**Candidates from films that contain fluorine with a required ionisation energy**

Which of 11 films that contain fluorine has an ionisation energy of 8.5 eV, within 0.1 eV? To find out, we calculate the ionisation energy of one candidate after another with r2SCAN in GPAW 26.7.0.

Previous calculations have established the band gap of each candidate. These values are collected here.

```
candidate	crystal structure	film	band gap (eV)
CsKF2(110)	P4/mmm	11.4 Å	5.223
BaSrF4(100)	P4/nmm	6.3 Å	5.990
CaF2(111)	fluorite	18.8 Å	7.631
SrF2(111)	fluorite	16.6 Å	7.240
MgF2(001)	Pa-3	4.9 Å	6.794
NaBiF4(11-20)	R-3m	4.0 Å	5.038
BaCdPF(100)	P4/nmm	6.6 Å	1.028
NaF(001)	rock salt	11.4 Å	6.620
NaBF4(001)	Cmcm	6.9 Å	8.751
SrBrF(100)	P4/nmm	8.3 Å	5.040
K2SiF6(110)	Fm-3m	8.6 Å	7.857
```

Among films that contain fluorine, a larger band gap has mostly gone together with a higher ionisation energy in earlier results. The search uses this as a guide.

The first candidate is K2SiF6(110), and its ionisation energy comes out as 8.7 eV. Since the value is too high, the next candidate is CaF2(111), with a smaller band gap of 7.631 eV. Its result is 8.5 eV. This crystal is the one sought, and the search ends with two runs in total.